## Matching of a target band gap within a set of crystals that contain phosphorus

The task is to identify which of 9 crystals that contain phosphorus has a band gap of 0.549 eV within 0.090 eV. Candidates are calculated one after another with HSE06, using VASP 6.6.1. Prior to these calculations, all structures had been relaxed with PBEsol.

Known values of the mean atomic mass are collected for every candidate in the table below.

\begin{tabular}{lrr}
\hline
candidate & structure & mean atomic mass (u) \\
\hline
Al2AsP & I-42d & 39.96 \\
Si5GeP8 & Cc & 32.92 \\
Ga3SbP2 & P3m1 & 65.48 \\
Ba2Sr2Mg2P3Cl3 & Cm & 58.15 \\
AlGa3Bi2SbP & Cm & 100.86 \\
Ga2InBi2P & I-4m2 & 117.20 \\
Zn3P2 & Pn-3m & 51.62 \\
BaInP & P6\_3/mmc & 94.37 \\
AlPO4 & C222\_1 & 20.33 \\
\hline
\end{tabular}

In earlier results for crystals that contain phosphorus, the mean atomic mass and the band gap mostly change in opposite directions. This relation, limited to crystals that contain phosphorus, served as a guide in the search. Starting with AlGa3Bi2SbP, a value of 0.342 eV is obtained. With the result below the target, BaInP is selected next for its lower mean atomic mass of 94.37 u. This yields 0.000 eV. Contrary to the expected trend, the value for BaInP lies further from the target. This shows that the mean atomic mass is not the only relevant factor, and further candidates are calculated. As the value falls short of the target, a candidate with a lower mean atomic mass is chosen, namely Ga3SbP2 (65.48 u), which yields 0.509 eV. This is within the tolerance of the target, 0.549 eV, and this crystal is therefore identified as the one sought. The search ended after three runs.